We calculate the formation energy of 11 crystals that contain mercury one by one with PBEsol in VASP until one lands within 0.050 eV/atom of 1.268 eV/atom. Below, the table shows the mean atomic mass already available for all candidates.

| candidate | mean atomic mass (u) |
|---|---|
| CdHg7Te2S6 (P3m1) | 122.76 |
| ZnHgPb2S4 (Cm) | 101.08 |
| HgF2 (fluorite) | 79.53 |
| GaAuHg2Se3S (Cm) | 117.11 |
| ZnHgPbSe3 (P3m1) | 118.35 |
| TiAg2HgO4 (P-3m1) | 66.02 |
| Hg4Te3Se (P-4m2) | 158.02 |
| Cd5HgSe6 (P3m1) | 103.04 |
| MgHgS2 (P3m1) | 72.25 |
| Rb2HgMoF6 (Fm-3m) | 58.15 |
| HgOs4Pb (P-6m2) | 194.78 |

Earlier results show a trend within crystals that contain mercury. A higher mean atomic mass mostly comes with a higher formation energy, which points to the next candidate.

The first calculation, for ZnHgPb2S4, returns a formation energy of -0.415 eV/atom.

That is too low, so the next candidate has a higher mean atomic mass: HgOs4Pb, at 194.78 u. It gives 1.284 eV/atom.

This crystal satisfies the target of 1.268 eV/atom within the tolerance, and the search closes after two runs.